**Identifying which of the crystals of space group R-3m that contain silver meets a set elastic constant C44**

Calculations with EAM in LAMMPS were run on one candidate at a time to find which of 11 crystals of space group R-3m that contain silver had an elastic constant C44 of 34.85 GPa, within 0.80 GPa.

For each candidate, volume per atom was available from earlier calculations and is shown here.

```
candidate  volume per atom (Å³)
Ag5Pt3                   15.519
AgW3                     16.605
Ag4Pt                    16.270
Cu3Ag2                   14.376
CoAg3                    15.671
Ti2Co3Ag                 14.457
CuAg                     14.942
Ag6Au7                   17.807
NiAgPt2                  14.119
Ag3Au2                   16.833
Al7Ag                    16.623
```

In earlier results for crystals of space group R-3m that contain silver, a lower elastic constant C44 was mostly found where the volume per atom was larger. This trend guided the search. Ag6Au7 was calculated first and gave 12.73 GPa. The result was below the target, so the next candidate had a smaller volume per atom. This was Al7Ag (16.623 Å³), which gave 25.28 GPa. A straight line through the last two results put the target at a volume per atom of about 15.720 Å³. Of the remaining candidates, CoAg3 came nearest, with 15.671 Å³, and it gave 35.25 GPa. With a result within the tolerance around the target of 34.85 GPa, this crystal was taken as the match after three runs.